Using PET-MAD-S 1.6 in UPET 0.3.1, we calculate the maximum zone-centre phonon frequency without LO shift of 11 crystals of three elements, one at a time, until we find one at 195.26 cm⁻¹ within 10.00 cm⁻¹.

We already know the mean atomic mass of all candidates, as the following table shows.

```
candidate          mean atomic mass (u)
Al6AsP5 (P3m1)                    32.64
Cd5Pb3Te8 (Cm)                   137.78
TaCu2W (Heusler)                 122.97
Si3Ge4Pb (P3m1)                   72.75
Al3InSe4 (Pm-3m)                  63.96
NaInTe2 (I4/mcm)                  98.25
NbCu2Pt (P4/mmm)                 103.77
GePb4C3 (Amm2)                   117.18
YSc4N5 (C2/m)                     33.88
Na6ICl5 (Cmmm)                    36.84
LiAg2Sn (Heusler)                 85.35
```

Earlier results for crystals of three elements show that those with a higher mean atomic mass mostly have a lower maximum zone-centre phonon frequency without LO shift. We use this to guide the choice among the candidates.

Starting with Na6ICl5, we find a maximum zone-centre phonon frequency without LO shift of 254.41 cm⁻¹.

The value lies above the target, so we turn to Al3InSe4, whose mean atomic mass of 63.96 u is higher. It comes out at 190.30 cm⁻¹.

That makes this crystal the one we wanted, and the search is done.